At which strain along [1-100] under uniaxial stress does the mean nearest-neighbour distance of In2O3 (R-3c) come to 2.116 Å, give or take 0.001 Å? We answer this with PET-MAD-S 1.6+D3(BJ) runs in UPET. The available settings are limited to -4.5, -3, -1.5 and 0 %, and the answer must be sought among these.

Starting point 0 %, result 2.123 Å. With the value too high and knowing that stretching a crystal usually moves its atoms apart, we step over to −1.5 %. That run gives 2.115 Å. That matches 2.116 Å within the tolerance. Search finished. Interpolated between runs, exactly 2.116 Å would come at roughly −1.31 %.